At which thickness of a film with (001) faces does the surface energy of Ti2N (I4_1/amd) reach 1.990 J/m², within 0.001 J/m²? Calculations with PBE in SIESTA 5.4.2 are used to answer this question. Calculations are available only at the following settings: 4.4, 6.7, 8.9 and 11.1 Å.

The first run, at 6.7 Å, gives 1.973 J/m². Because the value is below the target and its trend is not yet known, the next run is placed at 11.1 Å. It gives 1.992 J/m². As the target lies between the outcomes at 6.7 Å and 11.1 Å, the following calculation is placed at 8.9 Å, and it returns 1.989 J/m². With this result inside the tolerance, the search is complete after three runs.